This section determines the biaxial strain in the (001) plane for which the maximum zone-centre phonon frequency without LO shift of NbP (I4_1md) is 394 cm⁻¹ within 1 cm⁻¹. All runs use PBE in Quantum ESPRESSO. Runs are available at -3, -2, -1 and 0 % and at no intermediate or further settings.

The first calculation is done at 0 % and gives 380 cm⁻¹.

With the first run at the edge of the range giving too low a value, the search could only move in one direction. -1 % was therefore used next and gave 384 cm⁻¹.

A linear estimate based on the last two runs gives -3.5 %. This is rounded to the nearest available setting, -3 %, which gives 394 cm⁻¹.

This meets the target within the tolerance. The search stops here, with three runs made in total.